To find a crystal with a net spin moment per atom of 0.71 μB, within 0.05 μB, among 12 crystals that contain iron, the candidates are calculated successively with revPBE in SIESTA. Prior to these calculations, all structures were relaxed with PBEsol. For each candidate, the density of states near the Fermi level has been determined in earlier calculations. These values are collected below.

\begin{tabular}{lrr}
\hline
candidate & structure & DOS within 0.2 eV of the Fermi level (states/eV per atom) \\
\hline
FePd3 & Cu3Au type & 0.8 \\
BiFeO3 & R3m & 0.5 \\
VFeRu2 & Heusler & 0.8 \\
Fe3Co4Ni & Amm2 & 0.9 \\
FeNi3 & I4/mmm & 1.0 \\
TaFeRu2 & Heusler & 0.5 \\
Fe3Pt & P4/mmm & 0.8 \\
Fe3Ni & Cu3Au type & 1.3 \\
Fe3C2F & P-4m2 & 0.6 \\
SrFe2O3 & Cmmm & 0.7 \\
Fe2NiSi & F-43m & 0.8 \\
Ba2MnFeO6 & P4/mmm & 0.3 \\
\hline
\end{tabular}

Earlier results for crystals that contain iron show that those with a higher density of states near the Fermi level mostly have a larger net spin moment per atom, and this guides the choice of candidates.

The search begins with TaFeRu2, whose net spin moment per atom is calculated to be 1.13 μB.

To lower the result, the search moves to a lower density of states near the Fermi level, selecting Ba2MnFeO6 (0.3 states/eV per atom). The value obtained is 0.69 μB.

The result matches the target of 0.71 μB, so this crystal is the one sought.